**The density of BiSCl (Pnma) as a function of share of S replaced by Se**

At which share of S replaced by Se does the density of BiSCl (Pnma) reach 6.26 g/cm³, within 0.03 g/cm³? We answer this with vdW-DF-C09 calculations in SIESTA 5.4.2. Only the settings 0, 25, 75 and 100 % are available for runs.

Starting at 100 % gives 6.65 g/cm³. The first result, taken at an end of the range, was too high. This leaves only one direction open. Running with 25 % gives 6.25 g/cm³. The deviation from the target of 6.26 g/cm³ is within the tolerance, so no further runs are needed. For exactly 6.26 g/cm³, interpolation between the runs gives a setting of about 26.9 %.